The effective electron mass of crystals that contain germanium and the choice of a crystal

The search covers 10 crystals that contain germanium, with an effective electron mass of 2.441 mₑ, within 0.010 mₑ, as the aim. One candidate at a time is calculated with revPBE in SIESTA. Structural relaxation had been carried out separately, with PBEsol. Earlier calculations supply the band gap of the candidates, which the table below collects.

| candidate | band gap (eV) |
|---|---|
| Si4GePbN8 (F-43m) | 1.98 |
| In2SiGeO7 (Cm) | 2.56 |
| ScInSiGeO7 (P1) | 3.47 |
| Sc2SiGeO7 (Cm) | 4.49 |
| Si3Ge3N8 (R-3m) | 2.71 |
| Si5GeN8 (Pm) | 4.10 |
| Al2SiGeO7 (Cm) | 3.69 |
| Si3Ge3N8 (Pm) | 3.48 |
| Ga2SiGeO7 (Cm) | 3.15 |
| ZnGeN2 (Pna2_1) | 1.99 |

Since earlier results for crystals that contain germanium mostly pair a larger band gap with a larger effective electron mass, the search is steered accordingly. Starting with Ga2SiGeO7, the result is 0.327 mₑ. The result is too low, which points to a larger band gap. The next candidate is therefore Sc2SiGeO7, with a band gap of 4.49 eV, and it gives 2.442 mₑ. This crystal matches the target, and the search ends here.